Among 11 crystals of three elements, one with a maximum zone-centre phonon frequency without LO shift of 576 cm⁻¹, within 20 cm⁻¹, is sought. Calculations use PET-OMat-S in UPET 0.3.1, for one candidate at a time.

Each candidate is listed below with its known mean atomic mass.

| candidate | mean atomic mass (u) |
|---|---|
| TaSnS8 (P422) | 55.6 |
| HfSi5C6 (P3m1) | 32.6 |
| HfTi5N6 (P2/m) | 41.8 |
| MgPbS2 (P3m1) | 73.9 |
| RuMoN2 (P6_3/mmc) | 56.3 |
| Co2RhRu (P3m1) | 80.5 |
| Mn2RuGe (Ama2) | 70.9 |
| Ta2NbN3 (P3m1) | 82.8 |
| GaInPt (half-Heusler) | 126.5 |
| ErZrHf2 (Pmm2) | 153.9 |
| Fe6Ni5Pt (P4/mmm) | 68.6 |

Among crystals of three elements, earlier results link a higher mean atomic mass to a lower maximum zone-centre phonon frequency without LO shift in most cases. This guides the search. First comes GaInPt. Its result is 148 cm⁻¹. This is too low. So a crystal with a lower mean atomic mass is next: TaSnS8, with a mean atomic mass of 55.6 u. It gives 407 cm⁻¹. Since the result is too low, HfSi5C6 comes next. Its mean atomic mass of 32.6 u is lower. The calculation gives 875 cm⁻¹. From the last two results, a linear estimate gives a mean atomic mass of about 47.3 u. Among the remaining crystals, HfTi5N6 is nearest, at 41.8 u. The calculation gives 599 cm⁻¹. The target was 576 cm⁻¹. By the data and the search rule, the wanted mean atomic mass lies between 41.8 u and 55.6 u. None of the remaining candidates lies in this range. The closest was HfTi5N6, at 599 cm⁻¹. So the search found no crystal.